At which thickness of a film with (10-10) faces does the density of states near the Fermi level of ZrRuP (P-62m) reach 0.622 states/eV per atom, to within 0.006 states/eV per atom? We answer this with r2SCAN calculations in VASP. The structures used here come from an earlier relaxation with PBEsol. Keep in mind that runs can be done only at 5.6, 11.1, 16.7 and 22.2 Å.

At 22.2 Å, the first result is 0.595 states/eV per atom. An extreme setting was used first, and the result was too low. The remaining candidates all lie on one side of it. Next is 16.7 Å, with a result of 0.607 states/eV per atom. The last step went the right way but not far enough, so we go further, to 11.1 Å. It gives 0.622 states/eV per atom. This is within the tolerance, so the search ends here.